The target is a volume per atom of 9.761 Å³ for WMoN2 (Pmc2_1), to within 0.010 Å³. Runs with PBEsol in VASP at different values of the biaxial strain in the (010) plane are used to locate it. We were able to run the calculations at -2.4, -1.6, -0.8 and 0 %, and at no other settings.

The first run, at 0 %, gives 9.924 Å³.

Because stretching a crystal usually gives it more volume, a result that is too high tells us which side of the range to try next. We therefore choose −0.8 % and obtain 9.837 Å³.

From a straight line through the latest two values, the target falls at roughly −1.50 %. Running the nearest setting, −1.6 %, gives 9.754 Å³.

This lies within the tolerance, which completes the search.